Which of the crystals of space group R3 that contain germanium has the density of states near the Fermi level we want

We look for a crystal with a density of states near the Fermi level of 0.65 states/eV per atom, within 0.02 states/eV per atom, among 11 crystals of space group R3 that contain germanium, calculating one candidate after another with PBEsol in the unnamed code. Here are the candidates alongside their volume per atom, as found in earlier calculations.

```
candidate   volume per atom (Å³)
Si7Ge                       18.3
Mg2HfGeSe6                  23.1
Co3PdSi3Ge                  11.7
Mg2GeSnSe6                  23.2
Ni4Si3Ge                    11.5
FeCo3Si3Ge                  10.9
Mg2TiGeSe6                  22.2
Co3PtSi3Ge                  11.8
Co3RuSi3Ge                  11.5
Co3Si4Ge                    12.0
Pd4Si3Ge                    14.4
```

Previous results for crystals of space group R3 that contain germanium suggest a useful rule: where the volume per atom is larger, the density of states near the Fermi level is mostly lower. The search makes use of this.

The first candidate is Ni4Si3Ge, with a density of states near the Fermi level of 0.34 states/eV per atom. To bring the value up, the next choice has a smaller volume per atom: FeCo3Si3Ge, at 10.9 Å³, giving 0.64 states/eV per atom. This crystal is the one the search set out to find.